### SrSiO3 (cubic perovskite): the biaxial strain in the (001) plane that gives the wanted band gap

For SrSiO3 (cubic perovskite), the biaxial strain in the (001) plane giving a band gap of 2.925 eV (within 0.009 eV) is determined by a series of PBEsol runs in VASP 6.6.1. No settings other than -1.5, -1, -0.5 and 0 % were considered in the runs.

The first calculation, at 0 %, results in 2.870 eV. The first run was made at the extreme setting and gave a value that is too low, so only settings on one side remain. The next run, at -0.5 %, gives 2.928 eV.

This is within the tolerance, and the search is ended. An interpolation between the runs gives about -0.474 % as the setting for exactly 2.925 eV.